Here the task is to find the biaxial strain in the (001) plane that brings the volume per atom of Mg2AlAgSe4 (I-42m) to 25.213 Å³, with a tolerance of 0.010 Å³. The runs are done with PET-OMAD-S in UPET. For this question I work with the settings 0, +0.8, +1.6 and +2.4 % only, because those are the ones at which a run can be done.

The first run, at +2.4 %, gives 25.371 Å³. Since the value is too high and stretching a crystal usually gives it more volume, I shift to +1.6 %. The result there is 25.293 Å³.

From a straight line through the two latest points I estimate about +0.78 %. So I run at +0.8 %, the nearest setting available, and find 25.211 Å³. The result lies within the tolerance of the target, so I am done after three runs.